Which of 9 crystals of space group P4/mcc has a formation energy of -2.5242 eV/atom, within 0.1000 eV/atom? Runs with SevenNet-0 in SevenNet 0.13.0 test one candidate at a time. Earlier calculations give the volume per atom of each candidate. The table lists them.

| candidate | volume per atom (Å³) |
|---|---|
| Sr2ZrRuO6 | 13.53 |
| Sr2ZrTiO6 | 13.35 |
| Nb4NiSn | 17.85 |
| Sr2NbRuO6 | 13.05 |
| Sr2HfTiO6 | 13.11 |
| Sr2HfRuO6 | 13.28 |
| Nb4NiSi | 16.21 |
| Sr2RuSnO6 | 13.26 |
| La2ScAlO6 | 12.28 |

The choice uses a trend seen before in crystals of space group P4/mcc. Crystals of this kind with a larger volume per atom mostly have a higher formation energy. Nb4NiSi is calculated first. The formation energy is -0.3706 eV/atom. The result is too high. Next is a crystal with a smaller volume per atom: Sr2HfTiO6, with 13.11 Å³. It gives -3.2888 eV/atom. A straight line through the last two results puts the target at a volume per atom of about 13.92 Å³. Closest among those left is Sr2ZrRuO6 (13.53 Å³), which gives -2.5110 eV/atom. The result is within the tolerance. This crystal is the answer. The search took three runs.